# Searching crystals that contain germanium for a target volume per atom

Among 15 crystals that contain germanium, we look for a volume per atom of 24.0 Å³, give or take 0.6 Å³. The candidates are calculated one after another using rVV10 in VASP. Below, each candidate is listed with its mean atomic mass, which we already know.

```
candidate   structure  mean atomic mass (u)
GeBiSb3S7        P3m1                    73
RuGe             Pnma                    87
Ge2Sb2Se5       P-3m1                    87
GePb5C4          P3m1                   116
Ge2Te          P2_1/m                    91
GeSnTe2        Pmc2_1                   112
CdGeSe2        P4/mmm                    86
MgGe2SnO4        Amm2                    44
Ga4GeTe7        P-3m1                   104
GeB4             R-3m                    23
Ga2GeTe4         R-3m                   103
ScGe2SbSe5       P3m1                    79
GeSb2Te2S2        R3m                    91
GeS               R3m                    52
Ge4Se3S            Pm                    70
```

Earlier results for crystals that contain germanium show that those with a higher mean atomic mass mostly have a larger volume per atom. We use this to guide the choice.

The first candidate is Ge2Te, with a volume per atom of 29.3 Å³. We need to come down, so we try a lower mean atomic mass: Ge4Se3S at 70 u, which gives 24.4 Å³. That meets the target of 24.0 Å³, and this crystal is the one we were after.